The aim was to find which of 12 crystals of four elements had a maximum zone-centre phonon frequency without LO shift of 411.38 cm⁻¹, within 20.00 cm⁻¹. The maximum zone-centre phonon frequency without LO shift was calculated for one candidate at a time with PBE+D3(BJ) in SIESTA 5.4.2.

The table below records the mean nearest-neighbour distance of each candidate, taken from earlier calculations.

\begin{tabular}{lr}
\hline
candidate & mean nearest-neighbour distance (Å) \\
\hline
CaMgAsI (Pmm2) & 2.73 \\
MgZn6CdS8 (P-42m) & 2.37 \\
Cd2HgSeS2 (P3m1) & 2.57 \\
Ba3ZnP2S (P4/mmm) & 2.74 \\
KSr2AsCl2 (P-6m2) & 3.11 \\
ZnAl2SnO6 (P-3m1) & 1.91 \\
GaIn4Sb3P2 (R3m) & 2.64 \\
KSr2AsBr2 (P-6m2) & 3.18 \\
Ba2LaSbO6 (C2/m) & 2.22 \\
GaInSbP (P3m1) & 2.51 \\
KAgGeF6 (F-43m) & 2.05 \\
ZnCdHgSe3 (P3m1) & 2.58 \\
\hline
\end{tabular}

For crystals of four elements, earlier results indicated that the maximum zone-centre phonon frequency without LO shift was mostly lower when the mean nearest-neighbour distance was larger. Candidates were picked on that basis. The first candidate was ZnCdHgSe3, with a calculated maximum zone-centre phonon frequency without LO shift of 218.49 cm⁻¹. The result lay below the target. The next candidate, Ba2LaSbO6, had a smaller mean nearest-neighbour distance (2.22 Å) and gave 680.50 cm⁻¹. A linear estimate from the last two results placed the target near a mean nearest-neighbour distance of 2.43 Å. The closest candidate left was MgZn6CdS8, at 2.37 Å, which gave 391.87 cm⁻¹. With this result inside the tolerance, the crystal was identified and no further candidates were examined. The search used three runs.